The question: at which share of Ag replaced by Au does the density of AgHgTeI (Pmma) reach 7.7 g/cm³, within 0.1 g/cm³? We answer it with PET-OMAD-S calculations in UPET. The available settings are 0, 25, 50, 75 and 100 %. No other values can be run.

At 75 %, the first run gives 8.0 g/cm³. This is too high. One run does not show which way to go. So a second run is made at 25 %. It gives 7.3 g/cm³. The last two runs define a straight line. It meets the target at roughly 54 %. At 50 %, the nearest setting, we get 7.7 g/cm³. The result lies within the tolerance, so the search is over.